Aim: to find the share of In replaced by Ga at which the formation energy of In2AsN (Pmn2_1) reaches 0.0671 eV/atom, within 0.0070 eV/atom. Method: SevenNet-l3i5 calculations in SevenNet 0.13.0. Only the settings 0, 25, 50, 75 and 100 % are available for the calculations.

At 0 % the first result is 0.0839 eV/atom.

The first run used an end setting of the range and its result was too high, so only settings on one side remain. The next is 50 %, which gives -0.0112 eV/atom.

The target is bracketed by the runs at 0 % and 50 %. A run at 25 %, inside that range, gives 0.0675 eV/atom.

The result agrees with the target of 0.0671 eV/atom to within the tolerance, so the search is complete after three runs.

Interpolated between neighbouring runs, exactly 0.0671 eV/atom falls at about 25.1 %.